# Selecting a crystal from crystals that contain oxygen by its minimum direct gap

To find which of 11 crystals that contain oxygen reaches a minimum direct gap of 4.74 eV within 0.10 eV, the candidates are calculated in turn with HSE06@PBE in GPAW. The crystal structures used here were relaxed beforehand with PBE. For all candidates, the mean atomic mass is available before the search begins. The values are as follows.

```
candidate     structure  mean atomic mass (u)
ZnCdRh4O8         F-43m                 51.24
KLaZr2O6           Amm2                 45.64
Ag3PO4             C2/c                 52.32
Sr2MgNb2PbO9      P-3m1                 49.10
GaInO3              R3c                 46.51
Ga3InB4O12          R32                 27.96
CdHBrO           P6_3mc                 52.33
CdPdO2             Pmna                 62.71
MgSiO3             Pnma                 20.08
ZrHfCd2O6            R3                 59.05
K2CdSe2O6          R-3m                 40.41
```

Among crystals that contain oxygen, a higher mean atomic mass has mostly gone with a smaller minimum direct gap in earlier results. This trend guides the choice of candidates. The first crystal to be calculated is KLaZr2O6, and the result is 5.61 eV. The result is above the target. The search therefore moves to a crystal with a higher mean atomic mass, Ag3PO4 (52.32 u), which gives 2.23 eV. The last two results, joined by a straight line, meet the target at a mean atomic mass of about 47.36 u. Of the remaining crystals, GaInO3 (46.51 u) is closest. It gives 3.04 eV. The search over three runs did not find the crystal it was looking for. Based on the guiding rule and the values obtained, its mean atomic mass should lie between 45.64 u and 46.51 u. No untried candidate falls in this window. The value closest to the aim was 5.61 eV, for KLaZr2O6.